**Controlling the mean nearest-neighbour distance of HgS (zinc blende) with the share of Hg replaced by Cd**

To find the share of Hg replaced by Cd at which HgS (zinc blende) has a mean nearest-neighbour distance of 2.5547 Å (within 0.0008 Å), I ran PBE calculations in SIESTA. Calculations can only be done at 0, 25, 50, 75 and 100 %.

A first calculation at 25 % returns 2.5664 Å.

The value is above the target. With a single point the direction is unknown, so I tried 75 % next, which gives 2.5575 Å.

The straight line through the two most recent points crosses the target at about 91 %. Running at 100 %, the nearest option, gives 2.5551 Å.

That is within the tolerance, so the search stops here.